For TiSi2 (Fddd), which thickness of a film with (001) faces gives a work function of 3.763 eV, within 0.010 eV? Each run is a PW91 calculation in VASP. The crystal structures were relaxed beforehand with a different method, LDA. Runs can be made only at 4.2, 6.3, 8.5 and 10.6 Å. Settings in between cannot be run.

At 10.6 Å, the first run gives 3.725 eV.

The first run used a setting at one end of the range. Its result was too low. Only settings on one side remain. The next run uses 6.3 Å and gives 3.766 eV. This lies within the tolerance. The search ends.